For Ti2Te2C (I4/mmm), the share of Te replaced by Se is to be found at which the lattice parameter a equals 5.8142 Å within 0.0010 Å. Runs are made with rev-vdW-DF2 in VASP. No settings other than 0, 25, 50, 75 and 100 % are available for runs.

The initial run is carried out at 0 % and gives 5.8447 Å. At the outermost setting used in the first run, the value came out too high, which leaves only the settings on one side. Of these, 50 % is taken next and gives 5.8175 Å. The last step went in the right direction but not far enough, so 75 % is tried next. It gives 5.8140 Å. The tolerance is met, and no further runs are needed. In all, three runs were made.